## A target surface energy among films with (11-20) faces that contain arsenic

Which of 12 films with (11-20) faces that contain arsenic has a surface energy of 0.364 J/m², within 0.010 J/m²? We calculate the surface energy for one candidate at a time with PBE in VASP 6.6.1.

Earlier calculations give the mean nearest-neighbour distance for every candidate. These values are collected in the following table.

| candidate | crystal structure | film | mean nearest-neighbour distance (Å) |
|---|---|---|---|
| Al2BiAs(11-20) | R3m | 8.6 Å | 2.5492 |
| AlGa4As5(11-20) | R3m | 8.1 Å | 2.4686 |
| AlGa2In2As5(11-20) | R3m | 8.4 Å | 2.5243 |
| Al2Ga2AsP3(11-20) | R3m | 9.8 Å | 2.3737 |
| Al4SbAsP2(11-20) | R3m | 8.1 Å | 2.4209 |
| Ga5SbAs2P2(11-20) | R3m | 8.1 Å | 2.4290 |
| Al4SbAs3(11-20) | R3m | 4.1 Å | 2.4494 |
| Al4InAs2P3(11-20) | R3m | 6.0 Å | 2.3955 |
| Al4GaSb2As3(11-20) | R3m | 6.3 Å | 2.5148 |
| Ga5SbAs4(11-20) | R3m | 4.1 Å | 2.4562 |
| Al2In3SbAs4(11-20) | R3m | 4.3 Å | 2.5390 |
| Ga5As4P(11-20) | R3m | 4.0 Å | 2.3967 |

Earlier results for films with (11-20) faces that contain arsenic suggest a rule. Those with a larger mean nearest-neighbour distance mostly show a lower surface energy, and this steers the choice.

The first candidate is Ga5As4P(11-20). Its surface energy comes out as 0.449 J/m². Since the value is above the target, the next choice is Ga5SbAs2P2(11-20), whose mean nearest-neighbour distance is larger at 2.4290 Å. The result is 0.503 J/m². Ga5SbAs2P2(11-20) does not follow the rule of thumb: its result lies further from the target. Other factors besides the mean nearest-neighbour distance matter, so we continue. We need a lower value and therefore a larger mean nearest-neighbour distance. The next candidate, AlGa4As5(11-20) (2.4686 Å), yields 0.581 J/m². The result for AlGa4As5(11-20) moved away from the target, against the rule of thumb. The mean nearest-neighbour distance is therefore not all that counts, and the search goes on. We need a lower value and therefore a larger mean nearest-neighbour distance. The next candidate, Al2In3SbAs4(11-20) (2.5390 Å), yields 0.358 J/m². Al2In3SbAs4(11-20) meets the target with 0.358 J/m². The search took four runs.